Among 8 crystals that contain bismuth, a crystal with an elastic constant C33 of 182.56 GPa, within 5.00 GPa, was sought. The elastic constant C33 was calculated for one candidate at a time with WC in SIESTA 5.4.2. The volume per atom of each candidate, taken from earlier calculations, is listed below.

| candidate | structure | volume per atom (Å³) |
|---|---|---|
| CaMg2Bi2 | P-3m1 | 29.94 |
| Cs2AuBiBr6 | P4/mmm | 36.29 |
| AlFeBi2O6 | R3 | 11.73 |
| BaAgBi | P6_3/mmc | 32.15 |
| InBi | P4/nmm | 30.02 |
| AlGaBi2 | P3m1 | 32.47 |
| AlBiO3 | R-3c | 10.84 |
| CuBiNF | P3m1 | 16.99 |

Within crystals that contain bismuth, earlier results link a larger volume per atom to a lower elastic constant C33 in most cases. The candidates were chosen on this basis.

The calculation for AlBiO3, taken first, yields 371.65 GPa. This is above the target, so a crystal with a larger volume per atom was chosen next: CaMg2Bi2, whose volume per atom is 29.94 Å³. It gives 61.79 GPa. The result is too low. The next candidate, CuBiNF, has a smaller volume per atom (16.99 Å³) and gives 99.90 GPa. To raise the result, a candidate with a smaller volume per atom was selected: AlFeBi2O6, with 11.73 Å³. It gives 180.67 GPa. AlFeBi2O6 meets the target with 180.67 GPa, after four runs.